At which share of In replaced by Ga does the mean nearest-neighbour distance of In2AsN (Pmc2_1) reach 2.268 Å, within 0.010 Å? We answer this with PBEsol calculations in VASP. The calculations are limited to a fixed set of settings, namely 0, 25, 50, 75 and 100 %.

A first calculation at 100 % yields 2.096 Å.

With the first run already at an end of the range and its value too low, there was just one direction left to go. Moving that way to 50 % gave 2.175 Å.

We are heading in the right direction but are not there yet. A run at 25 %, further along, gives 2.229 Å.

A linear estimate from the last two results puts the target near 7 %. We therefore run at 0 %, the closest available setting, and obtain 2.292 Å.

This search finds no suitable setting. The closest result is 2.292 Å, from 0 %, and it belongs to the neighbouring pair 0 % and 25 %, whose results lie on either side of the target of 2.268 Å without either being within the tolerance. A straight line between them reaches the target at roughly 10 %.